# In3Ag3Sn2 (Pmm2): mean nearest-neighbour distance controlled by pressure

A series of PBE calculations with VASP 6.6.1 was used to identify the pressure at which the mean nearest-neighbour distance of In3Ag3Sn2 (Pmm2) comes to 2.9348 Å, within 0.0010 Å. Calculations are available only at the following settings: 0, 1, 2 and 4 GPa.

The search started at 0 GPa with a result of 2.9507 Å. It is known that pressure usually brings the atoms closer together. As the value so far was too high, the search moved to 1 GPa, where the result was 2.9428 Å. A linear estimate from the last two results places the target near 2.0 GPa. At the closest available setting, 2 GPa, we obtain 2.9355 Å. With the target of 2.9348 Å reproduced within the tolerance, the search is complete.